The aim of this series is to determine at which pressure the density of AlGaCO (R3m) reaches 4.66 g/cm³, within 0.03 g/cm³. Calculations with r2SCAN in the unnamed plane-wave code are used to answer this. The available settings are limited to 0, 5, 10 and 20 GPa, and calculations at intermediate values are not possible.

The initial run was made at 0 GPa and produced 4.31 g/cm³. Because pressure raises the density, a value that is too low indicates which side of the range to pursue. The run at 5 GPa was chosen on that basis and yields 4.50 g/cm³. A straight line through the last two runs reaches the target at about 9.2 GPa. The nearest available setting is 10 GPa, which gave 4.64 g/cm³. The result is within the tolerance, so no further runs are required.